## Choosing the strain along [001] under uniaxial stress for SnAs (rock salt) to reach a set volume per atom

The target is a volume per atom of 24.65 Å³ for SnAs (rock salt), to within 0.03 Å³. Runs with PBE in VASP at different values of the strain along [001] under uniaxial stress are used to locate it. We were able to run the calculations at -1, 0, +1 and +2 %, and at no other settings.

A first calculation at 0 % gives a value of 24.46 Å³.

With the value too low, the choice of the next setting follows from the fact that stretching a crystal usually gives it more volume. Accordingly, +1 % is tried next, and it yields 24.64 Å³.

Since this matches the target of 24.65 Å³ within the tolerance, no further runs are needed.